Here we have 10 point defects in crystals that contain germanium, and we want the one whose substitution energy is 2.42 eV, give or take 0.20 eV. The substitution energy of each candidate gets calculated with PBEsol in VASP, one after the other. So we start from what earlier calculations give for the change in volume per atom of each candidate:

| candidate | crystal structure | defect | change in volume (%) |
|---|---|---|---|
| SiGe | zinc blende | As-doped, cell of 32 atoms | -0.332 |
| Ba2ZnGe2O7 | P-42_1m | Sb-doped, cell of 24 atoms | 1.733 |
| BeGeAs2 | R3m | Ga-doped, cell of 28 atoms | -0.132 |
| LaRhGe3 | I4mm | Ga-doped, cell of 25 atoms | -0.034 |
| Mg2TiGeO6 | R3 | In-doped, cell of 40 atoms | 1.797 |
| Zn2AuPtGe2 | R3m | Al-doped, cell of 24 atoms | -0.469 |
| Hf3Ge3N8 | R3 | C-doped, cell of 28 atoms | 1.353 |
| ZnCu2GeS4 | I-42m | Ga-doped, cell of 40 atoms | -0.018 |
| In2SiGeO7 | Cm | H-doped, cell of 33 atoms | 2.274 |
| Ge5SnN8 | R-3m | C-doped, cell of 28 atoms | 0.871 |

We can lean on earlier results here. For point defects in crystals that contain germanium, a larger change in volume per atom mostly comes with a higher substitution energy.

1. The first candidate is Ga-doped ZnCu2GeS4, and it gives -0.72 eV.
2. This undershoots. The search turns to C-doped Hf3Ge3N8, whose change in volume per atom is larger at 1.353 %. The result is 2.27 eV.

This is the crystal that meets 2.42 eV, and we stop.